The search is for a crystal among 12 bismuth-doped crystals whose change in volume per atom is 2.955 %, within 0.090 %. Candidates are calculated one at a time with MACE-MPA-0+D3(BJ) in MACE.

The table below lists the distance to the site's neighbours of each candidate, taken from calculations made earlier.

| candidate | crystal structure | defect | mean distance to neighbours (Å) |
|---|---|---|---|
| HfSn3S8 | Cm | Bi-doped, cell of 24 atoms | 2.73 |
| Ta2VO6 | P4_2/mnm | Bi-doped, cell of 36 atoms | 2.29 |
| Y2CdS4 | spinel | Bi-doped, cell of 28 atoms | 2.68 |
| Sb2S3 | Pnma | Bi-doped, cell of 40 atoms | 2.70 |
| WMoSe4 | P-3m1 | Bi-doped, cell of 36 atoms | 2.82 |
| Zr2HfSeS5 | P3m1 | Bi-doped, cell of 36 atoms | 3.07 |
| In4Te2SeS | P3m1 | Bi-doped, cell of 32 atoms | 2.88 |
| SbSeI | Pnma | Bi-doped, cell of 24 atoms | 3.02 |
| Mg2GeO4 | spinel | Bi-doped, cell of 56 atoms | 2.17 |
| Cd4Hg2SeS5 | P3m1 | Bi-doped, cell of 36 atoms | 2.81 |
| SnS2 | CdI2 type | Bi-doped, cell of 27 atoms | 2.74 |
| Cd2SeSO8 | Pm | Bi-doped, cell of 24 atoms | 2.37 |

The choice of candidates rests on earlier results for bismuth-doped crystals: in these, a larger distance to the site's neighbours usually comes with a smaller change in volume per atom. The search starts with Bi-doped Zr2HfSeS5, which gives 0.935 %. The result is too low. The next candidate therefore has a smaller distance to the site's neighbours: Bi-doped Y2CdS4, at 2.68 Å, which gives 1.293 %. Too low a result calls for a smaller distance to the site's neighbours. The choice falls on Bi-doped Mg2GeO4, whose distance to the site's neighbours is 2.17 Å, and it gives 2.997 %. This crystal is therefore the one sought, and the search ends.